For SrAu5 (P6/mmm), we look for the strain along [0001] under uniaxial stress at which the transverse strain comes to −0.67 % within 0.07 %. All runs use PET-OMat-S and are done in UPET. Runs can be done at -1.5, -0.75, +0.75 and +1.5 %, but not at any setting in between or beyond.

Our starting point is +0.75 %, which gives −0.34 %.

The current result is too high. Given that a crystal that is stretched in one direction usually shrinks across it, the setting +1.5 % is the sensible next step, and it yields −0.67 %. This lies within the tolerance, and we stop here after two runs.